Calculations with PBEsol in VASP are used to find the biaxial strain in the (001) plane for which HfGeN2O (Cc) attains a volume per atom of 16.72 Å³, to within 0.01 Å³. The settings considered here are restricted to -1.5, -1, -0.5 and 0 %.

A first calculation at -1 % gives 16.82 Å³. It is known that stretching a crystal usually gives it more volume. With the current value too high, the calculation was therefore repeated at -1.5 %, which yielded 16.72 Å³. With this value, the target of 16.72 Å³ is met within the tolerance, so the search was ended after two runs.